Tuning the volume per atom of NaF (rock salt) by share of F replaced by Cl

I want to know at what share of F replaced by Cl the volume per atom of NaF (rock salt) comes to 13.152 Å³, within 0.500 Å³, and I determine this from MACE-MPA-0 calculations run in MACE 0.3.16. Runs are available only at 0, 25, 50, 75 and 100 %.

My first setting was 50 %, which gives 19.141 Å³.

That is too high, and one run does not tell me which direction to go, so I tried 25 % next. It gives 16.547 Å³.

That step went the right way but not far enough, so I moved on to 0 %. It gives 13.321 Å³.

This is close enough to the target of 13.152 Å³, and the search ends after three runs.

I list the runs here in the sequence in which I carried them out.

| share replaced (%) | volume per atom (Å³) |
|---|---|
| 50 | 19.141 |
| 25 | 16.547 |
| 0 | 13.321 |